## How to find the thickness of a film with (100) faces that gives HfMoO5 (Pmn2_1) a wanted band gap

Here we search for the thickness of a film with (100) faces that gives HfMoO5 (Pmn2_1) a band gap of 1.48 eV, with a tolerance of 0.04 eV, by running PBEsol calculations in GPAW 26.7.0. Runs are available at 3.8, 5.7, 7.7 and 9.6 Å and at no other settings.

A first calculation at 5.7 Å yields 2.14 eV.

We are above the target, so we need a second point to see the trend. At 9.6 Å we get 1.46 eV.

This result is close enough to the target, so the search stops after two runs.